The mean nearest-neighbour distance of ZnCd3S4 (Pm) depends on the biaxial strain in the (001) plane. Target: 2.4378 Å, tolerance 0.0008 Å. Each run is a PBEsol calculation in VASP. Results can be obtained only for -1, -0.5, 0, +0.5 and +1 %.

At 0 %, the first calculation gives 2.4340 Å. It is known that stretching a crystal usually moves its atoms apart. The value is too low, so +0.5 % is the next setting. It gives 2.4378 Å. The result is close enough to 2.4378 Å. The search ends here, after two runs.